This search concerned the biaxial strain in its plane needed for Bi3Sb3Te6SeS2 (single layer) to reach a film height of 7.44 Å, within 0.01 Å. The film height was calculated with PBEsol, using GPAW 26.7.0. Runs could be performed only at -1.6, -0.8, 0, +0.8 and +1.6 %.

The search began at −0.8 %, which gave 7.38 Å. The value was too low. Since one run alone did not show which way to go, a second run followed at −1.6 %, giving 7.45 Å. That value was close enough to 7.44 Å, and no further runs were made. In total the search took two runs. An interpolation between the runs placed exactly 7.44 Å at about −1.486 %.